Picking a crystal with a given elastic constant C33 from crystals of space group P4/m

Goal: among 9 crystals of space group P4/m, find one whose elastic constant C33 is 107.29 GPa, allowing 9.00 GPa either way. We run SevenNet-0 in SevenNet for one candidate at a time.

Earlier calculations give the volume per atom for each candidate:

```
candidate   volume per atom (Å³)
Sr2HfTiO6                   13.1
La4InSi4Sn                  25.5
Al5Co4Ni                    11.7
La4InGe4Sn                  26.7
HfSnPb2O6                   14.1
MnFeMo4B4                   10.5
In5Ni4Cu                    15.8
Al5Ni4Cu                    12.3
Sr2HfSnO6                   13.9
```

In earlier results for crystals of space group P4/m, the crystals with a lower elastic constant C33 were mostly the ones with a larger volume per atom, so we use the volume per atom to guide the search.

1. Our first calculation is for Al5Ni4Cu. The result is 202.95 GPa.
2. That is too high, so we pick a crystal with a larger volume per atom next: In5Ni4Cu, whose volume per atom is 15.8 Å³. It gives 131.83 GPa.
3. To bring the value down, we choose a crystal with a larger volume per atom, namely La4InSi4Sn (25.5 Å³). The result is 104.07 GPa.

So this crystal matches within the tolerance, and the search stops here.